### Selecting from crystals of three elements by band gap

The task is to find which of 14 crystals of three elements has a band gap of 0.710 eV, within 0.100 eV. The band gap is calculated for one candidate at a time, with r2SCAN+D3(BJ) in GPAW.

The table shows the formation energy for each candidate. These values were obtained in earlier calculations.

\begin{tabular}{lr}
\hline
candidate & formation energy (eV/atom) \\
\hline
Sn4Te5S3 (Pm) & -0.2641 \\
ScHO2 (Pnma) & -2.8562 \\
ZrTeSe2 (Pm) & -1.0889 \\
Al2TeSe (P3m1) & -0.5910 \\
Ga2TeSe (Cm) & -0.5414 \\
BiSbSe3 (R3m) & -0.3479 \\
VP2S6 (R3) & -0.5565 \\
Pt2Se3S (Pm) & -0.4510 \\
ReSeS (R3m) & -0.2894 \\
ZrHfS4 (P1) & -1.8976 \\
Al2Ge4O11 (P-1) & -2.1717 \\
ZrHf3S8 (P-3m1) & -1.9006 \\
AlIn7Te8 (Cm) & -0.4479 \\
TaAsI (P-6m2) & -0.2203 \\
\hline
\end{tabular}

The choice of candidates is guided by earlier results. For crystals of three elements, those with a higher formation energy mostly have a smaller band gap.

The search starts with ReSeS. The result is 0.000 eV.

This result is too low. A crystal with a lower formation energy is therefore next. This is Al2TeSe, with a formation energy of -0.5910 eV/atom. It gives 1.349 eV.

A linear estimate gives about -0.4481 eV/atom for the formation energy. Among the remaining crystals, AlIn7Te8 at -0.4479 eV/atom is nearest. It gives 0.715 eV.

The result matches the target of 0.710 eV within the tolerance. The search ends with this crystal.